At which biaxial strain in the (0001) plane does the volume per atom of In2AsN (R3m) reach 20.630 Å³, within 0.040 Å³? I answer this question with calculations using r2SCAN in the unnamed code. Calculations are available only at the following settings: -3, -2, -1 and 0 %.

A first calculation at 0 % yields 21.503 Å³. It is known that stretching a crystal usually gives it more volume. With the current value too high, this points me towards -1 %, where the result is 21.215 Å³. From the last two runs, a linear estimate puts the target at roughly -3.0 %. At -3 %, the nearest available setting, the result is 20.634 Å³. This meets the target of 20.630 Å³ within the tolerance, which concludes the search.

The following table gathers the runs described above in the order in which they were made.

| strain (%) | volume per atom (Å³) |
|---|---|
| 0 | 21.503 |
| -1 | 21.215 |
| -3 | 20.634 |